Calculations with PBEsol in VASP serve to find the biaxial strain in its plane at which the minimum direct gap of GaSe (single layer) equals 1.949 eV within 0.040 eV. Calculations are available only at -0.8, 0, +0.8 and +1.6 %.

Starting at 0 %, the result is 2.216 eV. This is too high, and a single run does not show which way to go, so a second run is made at +0.8 %. It gives 2.029 eV.

The last step went the right way but not far enough, so the next run is at +1.6 %. It gives 1.851 eV. The target of 1.949 eV lies between the results for the neighbouring settings +0.8 % and +1.6 %, yet neither comes within the tolerance. The closer is +0.8 %, with 2.029 eV, and a straight line between the two results reaches the target at about +1.16 %.